We want the biaxial strain in the (001) plane at which YNiBi (half-Heusler) has a strain normal to the plane of −0.900 %, to within 0.100 %. To find it we run optB88-vdW in SIESTA at several settings. Only -2, -1, +1 and +2 % are available as settings for a run.

The first run, at −2 %, gives 1.094 %. The current result is too high. It helps to recall that a crystal that is stretched in a plane usually gets thinner across it. Following that, we moved to +1 %, with a result of −0.465 %. The linear estimate from the two latest results is about +1.8 %. At +2 %, the nearest available setting, the result is −0.933 %. That is close enough to −0.900 % to count, so the search ends after three runs.